## Finding a crystal with a target density among crystals of space group Pmc2_1 that contain phosphorus

The task is to find which of 12 crystals of space group Pmc2_1 that contain phosphorus reaches a density of 2.841 g/cm³ ±0.300 g/cm³. Candidates are run one by one with PBE in VASP. The mean atomic mass is already known for each candidate:

```
candidate  mean atomic mass (u)
Ta2NbP3                   91.29
MnRuP2                    54.49
In2PN                     68.66
KSiSn2P3                  56.79
Ru2AsP                    77.01
Al2PN                     24.74
Ga2SbP                    73.05
GaBP2                     35.62
FeCo2WP2                  69.92
Al2AsP                    39.96
GaInAsP                   72.61
Ga2PN                     46.11
```

Going by past results for crystals of space group Pmc2_1 that contain phosphorus, those with a higher mean atomic mass mostly show a higher density, and the candidate is chosen accordingly. The first candidate is KSiSn2P3, with a density of 3.449 g/cm³. Too high. A lower mean atomic mass should help, so MnRuP2 (54.49 u) comes next and yields 7.276 g/cm³. That went against the rule of thumb: MnRuP2 is further from the target, so more than the mean atomic mass matters. Since the value is too high, the next candidate is Al2PN, whose mean atomic mass is lower (24.74 u). Result: 2.739 g/cm³. This hits the target: Al2PN at 2.739 g/cm³, after three runs in total.